Which of 10 crystals of space group I4_1/amd has a refractive index of 2.063, within 0.020? Candidates are calculated one after another with PBEsol, run in the unnamed code. The candidates and their band gap, taken from earlier calculations:

```json
[
  {"candidate": "ThSiO4", "band gap (eV)": 4.981},
  {"candidate": "LuVO4", "band gap (eV)": 2.915},
  {"candidate": "TiO2", "band gap (eV)": 2.108},
  {"candidate": "AuCl", "band gap (eV)": 1.434},
  {"candidate": "ZrGeO4", "band gap (eV)": 4.268},
  {"candidate": "ThO2", "band gap (eV)": 3.015},
  {"candidate": "AuBr", "band gap (eV)": 1.636},
  {"candidate": "SrCu2O2", "band gap (eV)": 1.728},
  {"candidate": "HfSiS4", "band gap (eV)": 1.571},
  {"candidate": "SrAg2O2", "band gap (eV)": 1.511}
]
```

The choice was guided by earlier results for crystals of space group I4_1/amd: where the band gap is larger, the refractive index is mostly lower.

1. SrCu2O2 is calculated first. Its refractive index comes out as 2.504.
2. Too high. Next comes ThO2, whose band gap is larger (3.015 eV). Result: 1.967.
3. A straight line through the last two results puts the target at a band gap of about 2.785 eV. Of those left, LuVO4 comes nearest (2.915 eV) and gives 2.120.

Result of the search: no match. The band gap of the wanted crystal is bounded by the results so far and by the search rule to the range from 2.915 eV to 3.015 eV. The untried candidates include no crystal in this range. The closest value, 2.120, was obtained for LuVO4.